The density of crystals that contain selenium and the choice of a candidate

One at a time, candidates from 11 crystals that contain selenium are calculated with PBE in GPAW until one shows a density of 6.816 g/cm³, within 0.200 g/cm³. The candidates and their known mean atomic masses are as follows.

```
candidate,mean atomic mass (u)
Hg2SeS (P-4m2),128.1
Na3Li4AgSe4 (P-43m),43.4
Ta3Te5Se (Cm),140.0
Sn2PbTe2Se (P3m1),129.8
Zn6Te2SeS3 (P31m),68.6
Mg3Pb3Se4S2 (P4mm),89.5
MgZnSe2 (Pmc2_1),61.9
Cd2TeSe (P-6m2),107.8
Ni2TeSe (P-6m2),81.0
Pd2Pt2Te2SeS (P3m1),121.2
ZnCu2GeSe4 (I-42m),72.6
```

Since earlier results for crystals that contain selenium mostly pair a higher mean atomic mass with a higher density, the candidates are chosen accordingly.

Ta3Te5Se is taken first, with a result of 9.159 g/cm³. This is too high, so a crystal with a lower mean atomic mass comes next: Cd2TeSe, with a mean atomic mass of 107.8 u. It gives 6.797 g/cm³. This crystal is therefore the one sought, and the search ends.